# A crystal with the wanted density among crystals of the WC type

Which of these 10 crystals of the WC type has a density of 6.22 g/cm³, within 0.10 g/cm³? The density is calculated with PBE in the unnamed code, one candidate at a time. The table below gives the known mean atomic mass of each candidate.

```
candidate  mean atomic mass (u)
CdMo                      104.2
PbS                       119.6
KOs                       114.7
NbP                        61.9
ZrH                        46.1
CsPt                      164.0
NbAs                       83.9
NbSb                      107.3
AlCo                       43.0
HgS                       116.3
```

Among crystals of the WC type, a higher mean atomic mass has mostly gone with a higher density in earlier results, and the search uses that as a guide.

The search begins with KOs, at 9.83 g/cm³. That is too high, so next comes a crystal with a lower mean atomic mass: AlCo, at 43.0 u. It gives 5.80 g/cm³. The last two results, joined by a straight line, point to a mean atomic mass near 50.5 u. Of the remaining crystals, ZrH fits best (46.1 u). Its result is 6.16 g/cm³. That fits, so the search stops with this crystal.